# Tuning the band gap of Ba2LaRuO6 (P-1) by pressure

For Ba2LaRuO6 (P-1), the band gap should reach 0.54 eV, give or take 0.02 eV. The setting varied is the pressure, and each run uses MS-B86bl in VASP 6.6.1. All calculations start from structures that had already been relaxed with HSE06. Runs are available only at the following settings: 0, 4, 8 and 16 GPa.

The search starts at 0 GPa, which gives 0.64 eV. Since the first value, taken at one end of the available settings, was too high, the remaining candidates all lie on a single side. Next comes 4 GPa, and it gives 0.60 eV. A linear estimate based on the last two runs suggests 10.0 GPa. Since 8 GPa is the nearest setting available, that is where the next run goes. It gives 0.57 eV. The direction was right, but the step was too small. At 16 GPa, further along, the result is 0.49 eV. No setting meets the tolerance. The target of 0.54 eV lies between the results for 8 GPa and 16 GPa, but neither is close enough. The closest is 8 GPa, with 0.57 eV. A straight line between the two results reaches 0.54 eV at about 11.0 GPa.

For reference, here are all the runs described above, in the order they were carried out.

```
pressure (GPa)  band gap (eV)
0                        0.64
4                        0.60
8                        0.57
16                       0.49
```